Adjusting the biaxial strain in the (110) plane to obtain a target band gap for Rb2Se (antifluorite)

The question addressed here was at which biaxial strain in the (110) plane the band gap of Rb2Se (antifluorite) would equal 2.208 eV to within 0.005 eV. It was answered with r2SCAN+D3(BJ)-ATM calculations in the unnamed code. The grid of settings comprised 0, +0.8, +1.6 and +2.4 % only.

A first calculation was made at 0 % and gave 2.237 eV.

Since the result from the extreme setting used first was too high, all remaining candidates lay on one side of it. The run with +0.8 % followed and yielded 2.208 eV.

The result met the target of 2.208 eV within the tolerance, so no further runs were made.